# Finding a crystal with a set band gap among crystals that contain oxygen

The goal is a band gap of 1.96 eV, to within 0.10 eV, among 8 crystals that contain oxygen. Candidates are calculated one after another with PBE+SOC in SIESTA 5.4.2.

For all candidates, the mean atomic mass is known in advance:

```
candidate         structure  mean atomic mass (u)
SrTiO3                 Amm2                 36.70
ZnO             zinc blende                 40.69
BaTiO3                 P4mm                 46.64
MgO               rock salt                 20.15
BaTiO3     cubic perovskite                 46.64
SrO               rock salt                 51.81
CdO                wurtzite                 64.20
Ag2O                  Pn-3m                 77.25
```

Guide for the choice: in earlier results for crystals that contain oxygen, the band gap was mostly smaller where the mean atomic mass was higher. First run: CdO, giving 0.00 eV. Below the target. Next is ZnO, whose mean atomic mass is lower at 40.69 u, with a result of 0.80 eV. Since that is too low, MgO, with a lower mean atomic mass of 20.15 u, is next. Result: 4.21 eV. A straight line through the last two results puts the target at a mean atomic mass of about 33.70 u. Nearest among the rest is SrTiO3 (36.70 u), which gives 1.96 eV. This is the crystal that was looked for. Total: four runs.